Our question is simple to state: what thickness of a film with (11-20) faces brings the band gap of NaBiS2 (R-3m) to 2.354 eV, to within 0.040 eV? Calculations with PBE+D3(BJ) in VASP 6.6.1 will tell us. The geometry of each crystal comes from an earlier relaxation with PBEsol, a separate method. Runs are available at 4, 8, 12 and 16.1 Å and at no other settings.

Starting at 16.1 Å, the calculation returns 1.545 eV. The value from the first run, made at the end of the range, is too low. The remaining settings all lie on one side, so 8 Å comes next. It yields 1.846 eV. We are closer but not there yet. A run further on, at 4 Å, gives 2.331 eV. We are now close enough to the target of 2.354 eV, and the search is complete after three runs.